### Looking through crystals with the cubic perovskite structure for a suitable minimum direct gap

There are 11 crystals with the cubic perovskite structure to choose from, and the one wanted has a minimum direct gap of 11.79 eV, to within 0.30 eV. Its minimum direct gap is found by calculations with G0W0@PBE in VASP 6.6.1, done for one candidate after another. For the relaxation of the crystal structures, PBEsol was used, a different method from the one behind these values.

Before the search starts, the mean atomic mass of each candidate is known. The values are given below.

| candidate | mean atomic mass (u) |
|---|---|
| LiMgF3 | 17.65 |
| NaCdCl3 | 48.35 |
| BaZrO3 | 55.31 |
| KMgF3 | 24.08 |
| CsHgF3 | 78.10 |
| LaAlO3 | 42.78 |
| LiNbO3 | 29.57 |
| SrZrO3 | 45.37 |
| NaMgF3 | 20.86 |
| CsCaH3 | 35.20 |
| CsPbCl3 | 89.29 |

For crystals with the cubic perovskite structure, previous calculations suggest that a higher mean atomic mass usually goes together with a smaller value of the minimum direct gap. The search made use of this trend.

The first candidate is CsPbCl3, and its minimum direct gap comes out as 3.14 eV.

This is too low, so the next candidate has a lower mean atomic mass: KMgF3, with 24.08 u. It gives 11.70 eV.

This result is close enough to the target of 11.79 eV, so the search ends with this crystal after two runs.